### Screening crystals of space group Pm that contain sulfur for a target shear modulus

The aim is to find, among 16 crystals of space group Pm that contain sulfur, one with a shear modulus of 21 GPa, within 1 GPa. We calculate the shear modulus for one candidate at a time with MACE-MPA-0+D3(BJ) in MACE 0.3.16.

From earlier calculations, the candidates have the following values of volume per atom:

<table>
<tr><th>candidate</th><th>volume per atom (Å³)</th></tr>
<tr><td>Bi2Sb2Te5S</td><td>31.68</td></tr>
<tr><td>Th2Se3S3</td><td>26.40</td></tr>
<tr><td>ZrPtSe2S2</td><td>21.72</td></tr>
<tr><td>W2Mo2SeS7</td><td>18.04</td></tr>
<tr><td>Bi2Sb2TeSe2S3</td><td>26.98</td></tr>
<tr><td>Zn2CdHgSeS3</td><td>23.20</td></tr>
<tr><td>PtSn3Se3S5</td><td>22.49</td></tr>
<tr><td>Bi4Sb4TeSe5S6</td><td>26.50</td></tr>
<tr><td>ZnCd4HgS6</td><td>24.35</td></tr>
<tr><td>HfSn3Se3S5</td><td>23.15</td></tr>
<tr><td>Sb4Te2SeS3</td><td>27.84</td></tr>
<tr><td>Bi2Sb6Te6Se5S</td><td>29.24</td></tr>
<tr><td>Mo4Te6SeS</td><td>23.20</td></tr>
<tr><td>Bi2TeSeS</td><td>29.39</td></tr>
<tr><td>HfSnSe2S2</td><td>23.84</td></tr>
<tr><td>AlGaIn2Se2S2</td><td>25.76</td></tr>
</table>

The choice is guided by earlier results for crystals of space group Pm that contain sulfur, where the shear modulus is mostly lower when the volume per atom is larger.

Starting with PtSn3Se3S5, we get 24 GPa.

Since that is too high, we pick ZnCd4HgS6, whose volume per atom is larger at 24.35 Å³. Its result is 15 GPa.

The last two results, joined by a straight line, point to a volume per atom near 23.11 Å³. Of the remaining crystals, HfSn3Se3S5 fits best (23.15 Å³). Its result is 22 GPa.

That fits, so the search stops with this crystal.